Target for this series: a band gap of 1.338 eV for AlInP2 (R3m), within 0.030 eV, by adjusting the thickness of a film with (11-20) faces. Calculations are done with PBE in Quantum ESPRESSO 7.5. Only the settings 4, 8.1, 12.1 and 16.2 Å were available for the calculations.

At 16.2 Å, the result was 1.254 eV. Because the first run was made at the extreme setting and its result was too low, the search can proceed in one direction only. The run at 8.1 Å followed and gave 1.515 eV. The target is enclosed by the runs at 8.1 Å and 16.2 Å. A run at 12.1 Å, which lies between them, gave 1.329 eV. The result agrees with the target of 1.338 eV within the tolerance, so no further runs are needed. The search took three runs.